The band gap of crystals that contain germanium: a screening for a specified value

From a set of 9 crystals that contain germanium, a crystal with a band gap of 0.91 eV, within 0.08 eV, is to be found. For this, PBE calculations in VASP 6.6.1 are carried out on one candidate after another. The underlying structures are those obtained from an earlier relaxation with PBEsol. The mean atomic mass is already known for each candidate and is listed in the following table.

| candidate | mean atomic mass (u) |
|---|---|
| Pt4Si3Ge (Pm) | 117.2 |
| SiGe (Iba2) | 50.4 |
| ZrGeO4 (C2/m) | 38.0 |
| ZrGeO3 (Pnma) | 42.4 |
| GePb (I-4m2) | 139.9 |
| Si2Ge (P3m1) | 42.9 |
| RbLiGe2 (Imm2) | 59.4 |
| TlGe2AsN4 (I-4) | 60.1 |
| SiGe (Cc) | 50.4 |

The choice of the next candidate is guided by earlier results for crystals that contain germanium, in which a higher mean atomic mass is mostly accompanied by a smaller band gap. The first crystal taken up is Si2Ge, and its band gap is found to be 0.54 eV. Since the value falls short of the target, the next candidate should have a lower mean atomic mass. The calculation for ZrGeO4, whose mean atomic mass is 38.0 u, gives 3.72 eV. Since the value exceeds the target, the next candidate should have a higher mean atomic mass. The calculation for ZrGeO3, whose mean atomic mass is 42.4 u, gives 2.12 eV. This concludes the search without a suitable crystal. The computed values, read together with the search rule, indicate that the wanted mean atomic mass lies between 42.4 u and 42.9 u. The list of untried candidates contains none in that range. The nearest result was 0.54 eV, found for Si2Ge.